We want to find the biaxial strain in the (100) plane at which NbBr4 (C2/m) has a volume per atom of 30.09 Å³, allowing 0.06 Å³ either way. Each run is a calculation with rev-vdW-DF2 in Quantum ESPRESSO. Runs are available at 0, +1.5, +3 and +4.5 % and at no other settings.

Our starting point is 0 %, which gives 28.92 Å³. Our current value is too low. Because stretching a crystal usually gives it more volume, the next run uses +1.5 %, and the result is 29.33 Å³. Drawing a straight line through the last two results, we expect the target near +4.3 %. We run at +4.5 %, the closest setting we can use, and get 30.13 Å³. This lies within the tolerance, so we are done.

To close this part, the following table gathers all the runs in the order they were carried out.

| strain (%) | volume per atom (Å³) |
|---|---|
| 0 | 28.92 |
| 1.5 | 29.33 |
| 4.5 | 30.13 |